At which biaxial strain in the (10-10) plane does the band gap of In2AsP (R3m) come to 0.56 eV, within 0.03 eV? The question is addressed by calculations with HSE06, carried out in VASP 6.6.1. The geometries come from an earlier relaxation with r2SCAN. Runs can be carried out at -1.5, 0, +1.5 and +3 %, and at no other settings.

The search begins at +3 %, where the result is 0.36 eV. Because the opening run at the extreme end of the range already produced a value below the target, the search could move in one direction only. At 0 % the result was 0.81 eV. A straight line through the last two runs reaches the target at about +1.7 %. The nearest available setting is +1.5 %, which gives 0.58 eV. With this value inside the tolerance, no further runs are needed.